**Control of the density of Pt2Si (I4/mmm) by the pressure**

Which pressure gives Pt2Si (I4/mmm) a density of 14.833 g/cm³, within 0.030 g/cm³? Runs with PBE in VASP settle the question. Calculations are available only at the following settings: 0, 2.5, 5 and 10 GPa.

The run at 0 GPa comes first and gives 14.653 g/cm³. The value so far is too low. Since pressure raises the density, the next run uses 5 GPa, which gives 14.994 g/cm³. The last two runs, joined by a straight line, meet the target at about 2.6 GPa. The run at 2.5 GPa, the nearest available, gives 14.827 g/cm³. With this value inside the tolerance, the search is complete after three runs.